Which biaxial strain in the (0001) plane brings Si3Ge4Sn (P3m1) to the target density?

This part looks for the biaxial strain in the (0001) plane that gives Si3Ge4Sn (P3m1) a density of 4.35 g/cm³, within 0.01 g/cm³. All runs use MACE-MPA-0 in MACE 0.3.16. We can only run the calculation at 0, +1.2, +2.4 and +3.6 %.

The starting point is +2.4 %, with a result of 4.20 g/cm³.

So far the result is too low. We know that stretching a crystal usually lowers its density, and that points the search toward 0 %. The run with 0 % gave 4.35 g/cm³.

That falls within the tolerance, which finishes the search after two runs.